This problem asks for the biaxial strain in the (0001) plane that brings the density of SiC2 (P3m1) to 3.379 g/cm³, within 0.010 g/cm³. Each run is a PBE calculation in SIESTA 5.4.2. Runs are possible at -3.6, -2.4, -1.2 and 0 %, and at no intermediate or other setting.

The search begins at -2.4 %, where the result is 3.300 g/cm³. With the value too low, the choice of the next setting follows from physics: stretching a crystal usually lowers its density. The run at -3.6 % gives 3.374 g/cm³. The result agrees with the target of 3.379 g/cm³ within the tolerance, so the search is complete after two runs.